Among 9 crystals that contain vanadium, we look for one with a formation energy of -1.091 eV/atom ± 0.070 eV/atom. Candidates are calculated one by one with vdW-DF-C09 in SIESTA 5.4.2. The mean nearest-neighbour distance of every candidate is known from earlier calculations and listed below.

```
candidate   structure  mean nearest-neighbour distance (Å)
V2CN           P4/mmm                               2.0560
TaVSe5            P-1                               2.4526
VRh3       Cu3Au type                               2.6629
Lu2VAsS8        I-4m2                               2.2820
VRu3       Cu3Au type                               2.6639
TaNb2VO10          Pm                               1.8328
TiVGe2           Cmmm                               2.5466
VCoO4            Cmmm                               1.8666
VWTe2Se2         P3m1                               2.5977
```

Earlier results for crystals that contain vanadium show that those with a larger mean nearest-neighbour distance mostly have a higher formation energy. This guides the choice. TaVSe5 is calculated first and gives -0.515 eV/atom. The last result is above the target, so Lu2VAsS8 follows, whose mean nearest-neighbour distance of 2.2820 Å is smaller. It yields -1.133 eV/atom. With this result, the crystal fits the target of -1.091 eV/atom, and no further candidates are needed. The search took two runs.